For Cu2TeSe (P-6m2), the biaxial strain in the (0001) plane giving a volume per atom of 18.815 Å³ (within 0.004 Å³) is determined by RPBE+D3 calculations in GPAW. Calculations are available only at -3, -2, -1 and 0 %.

The run at −3 % comes first and gives 18.733 Å³.

The result so far is too low. The search continues on the side indicated by the fact that stretching a crystal usually gives it more volume, with −2 % giving 18.765 Å³.

A linear estimate from the last two runs gives about −0.4 %. The closest setting available is 0 %, which yields 18.815 Å³.

The result is within tolerance, which ends the search after three runs.